Finding the share of Si replaced by Ge that gives Si2N2O (Cmc2_1) the wanted density

At which share of Si replaced by Ge does the density of Si2N2O (Cmc2_1) come to 2.802 g/cm³, within 0.090 g/cm³? We answer this with PBEsol calculations in the unnamed code. We can only run the calculation at 0, 25, 50, 75 and 100 %.

At 25 %, the first run gives 3.281 g/cm³. Too high so far. Since one run gives no direction, we add a run at 0 % and get 2.779 g/cm³. The run at 0 % gives 2.779 g/cm³, which meets the target. The search took two runs.